The aim was to find the biaxial strain in the (0001) plane for which CdS (wurtzite) has a minimum direct gap of 2.605 eV, to a tolerance of 0.010 eV. Calculations were carried out with M06 in VASP 6.6.1. Structural relaxation had been performed separately, using r2SCAN, before the properties were calculated. Runs are available at 0, +1.5, +3 and +4.5 % and at no other settings.

At 0 %, the initial run gave a value of 2.669 eV.

An extreme setting was used for the first run, and its value exceeded the target. The remaining candidates therefore all lay to one side of it. Moving to +1.5 % gave 2.604 eV.

The result is within the tolerance, and no further runs were needed. In total the search took two runs.

By interpolation, the precise value of 2.605 eV corresponds to about +1.48 %.